Identifying a crystal with a set effective hole mass among crystals that contain sulfur

We seek, among 13 crystals that contain sulfur, a crystal whose effective hole mass equals 1.10 mₑ to within 0.05 mₑ. Each candidate is computed in turn with r2SCAN+D4 in VASP.

Earlier calculations give the band gap of each candidate, as listed below.

```
candidate  structure  band gap (eV)
Si4Se7S         P3m1          0.757
La2Te2S         R-3m          1.374
Si2Te3S           Cm          0.965
Ga2SeS        P6_3mc          1.696
GaInS2        P6_3mc          1.489
ZnHgS2         P-4m2          0.939
In2SeS         P-6m2          1.006
In4TeSeS2       P3m1          0.664
Bi4Te4SeS       P2/m          0.612
CdHgS2         P-4m2          0.629
Sb2TeSeS          Pm          0.626
BiSI            Pnma          2.122
Bi2SeSCl2     Pmc2_1          2.128
```

Guided by earlier results for crystals that contain sulfur, in which a larger band gap mostly accompanies a larger effective hole mass, the search picks candidates accordingly.

Starting with Sb2TeSeS yields 0.31 mₑ. A larger band gap is needed, and GaInS2 (1.489 eV) is calculated next, returning 0.41 mₑ. Next is Bi2SeSCl2, whose band gap of 2.128 eV is larger. Its result is 1.59 mₑ. The linear estimate for band gap is about 1.863 eV. Of the remaining candidates, Ga2SeS (1.696 eV) is nearest and returns 0.41 mₑ. Next comes BiSI, whose band gap of 2.122 eV is closest to the linear estimate of 1.949 eV. Its result is 1.07 mₑ. With this, the crystal sought is found after five runs.